Problem: at which share of La replaced by Y does the volume per atom of La3AlO6 (Cmc2_1) reach 15.504 Å³, to within 0.100 Å³? We answer this with r2SCAN calculations in VASP. Keep in mind that calculations are available only at 0, 33.3, 66.7, 83.3 and 100 %, so the answer has to be one of these settings.

Starting at 83.3 %, we find 13.443 Å³.

The value is below the target. With only one point we cannot yet tell the direction, so we try 100 %, which gives 13.050 Å³.

The direction was wrong. On the other side, at 33.3 %, we find 14.950 Å³.

From the last two runs, a linear estimate gives roughly 14 %. The closest available choice is 0 %, where we find 15.507 Å³.

This is within the tolerance, so the search stops here.

The following table gathers every run from the steps above, in the order they were made.

```
share replaced (%)  volume per atom (Å³)
83.3                              13.443
100                               13.050
33.3                              14.950
0                                 15.507
```